The task: find, among 9 crystals that contain tin, a crystal whose band gap equals 2.44 eV to within 0.10 eV. LAK calculations in VASP handle one candidate at a time.

From earlier calculations we already know the mean nearest-neighbour distance of every candidate. The table collects these values.

| candidate | structure | mean nearest-neighbour distance (Å) |
|---|---|---|
| Si3Ge3SnC | Pmm2 | 2.2492 |
| KSn4P3O12 | R3c | 1.7179 |
| CoSn | NiAs type | 2.6202 |
| Ni2AgSn | Heusler | 2.7120 |
| SnPbBiSbCl2O4 | Cm | 2.4193 |
| BaSn2PbO6 | Pmm2 | 2.1965 |
| SnSiO4 | P-42_1m | 1.8334 |
| SnO2 | P3_221 | 1.9576 |
| Cd4SiSnO8 | P2/m | 2.0478 |

We let earlier results guide the choice: for crystals that contain tin, the band gap is mostly smaller where the mean nearest-neighbour distance is larger.

We start with SnSiO4, which gives 3.08 eV. We need a larger mean nearest-neighbour distance and take SnO2, with 1.9576 Å. It returns 2.40 eV. With this the target 2.44 eV is reached, and this crystal is our answer. The search uses two runs.